## Finding the biaxial strain in the (001) plane at which HfTi2GeO8 (Pmm2) has a desired minimum direct gap

This study addressed the biaxial strain in the (001) plane required for a minimum direct gap of 2.937 eV in HfTi2GeO8 (Pmm2), within 0.040 eV. The minimum direct gap was calculated with rev-vdW-DF2 using VASP. The calculations were carried out on structures relaxed with r2SCAN+rVV10. Only the settings -3, -2, -1 and 0 % were available for the calculations.

A first calculation was performed at -2 % and yielded 2.709 eV.

The first value was too low. To find the direction of change, a run at -3 % was added, yielding 2.949 eV.

With this value within the tolerance, the search ended.

From interpolation between the runs, the exact target of 2.937 eV was estimated at about -2.95 %.